The task is to find the thickness of a hydrogen-capped film with (11-20) faces at which Si (P6_3/mmc) has an ionisation energy of 4.848 eV, within 0.030 eV. The runs use LDA in GPAW. Only the following settings are available: 5.7, 7.6, 9.5 and 11.4 Å.

The first run, at 7.6 Å, gives 5.024 eV. Too high so far. A second run at 5.7 Å, needed to see the direction, gives 5.335 eV. Turning around after the wrong step, the run at 9.5 Å gives 4.855 eV. That result is close enough to the target of 4.848 eV, and the search stops after three runs.